The task is to find the share of Si replaced by Ge at which SiO2 (P6_322) has a mean nearest-neighbour distance of 1.623 Å, within 0.005 Å. Each trial is a PBE calculation in the unnamed code. We are restricted to the settings 0, 25, 50, 75 and 100 %, since runs are possible at these and at no others.

We begin at 75 % and obtain 1.698 Å. This is too high, and a single run cannot tell us which way to go, so a second run is made at 100 %. It gives 1.752 Å. From a linear estimate, about 40 % should hit the target. The closest available setting is 50 %, and its result is 1.645 Å. We moved in the right direction but fell short, and the next run is therefore at 0 %. It yields 1.620 Å. That result is close enough to the target of 1.623 Å, and the search ends after four runs.

For reference, the following table gathers every run made in this exercise, in the order performed.

| share replaced (%) | mean nearest-neighbour distance (Å) |
|---|---|
| 75 | 1.698 |
| 100 | 1.752 |
| 50 | 1.645 |
| 0 | 1.620 |